# Search over thickness of a film with (0001) faces for a set density of states near the Fermi level of Cs (hcp)

The density of states near the Fermi level of Cs (hcp) should come to 1.232 states/eV per atom (tolerance 0.007 states/eV per atom). The thickness of a film with (0001) faces is varied, and each setting is calculated with PBEsol in Quantum ESPRESSO. Before these calculations, all structures had been relaxed using PBE. We can set up runs at 4.4, 8.8, 13.2 and 17.6 Å and at no other setting.

Run 1, at 8.8 Å, yields 1.197 states/eV per atom. With the value below target, the next run goes to 13.2 Å to see the trend. It gives 1.236 states/eV per atom. Target reached, and the search ends after two runs.